For InAs (rock salt), we look for the share of In replaced by Ga that brings the transverse speed of sound to 2.13 km/s, allowing a deviation of 0.02 km/s, and we do so by running MACE-MPA-0 calculations in MACE 0.3.16. Here the choice is limited: a run can be performed at 0, 25, 50 and 100 %, and at no other setting.

At 25 %, the first calculation gives a value of 2.07 km/s. The value is below the target, but from one run alone we cannot tell in which direction to go. A second run at 100 % gives 2.36 km/s. Fitting a straight line to the last two points, we expect the target at about 41 %, so the next run is at 50 %, the nearest available setting. It yields 2.14 km/s. This meets the target of 2.13 km/s within the tolerance, which brings the search to an end.

The following table brings together the runs from the preceding discussion, arranged in the order in which they were done.

```
share replaced (%)  transverse speed of sound (km/s)
25                                              2.07
100                                             2.36
50                                              2.14
```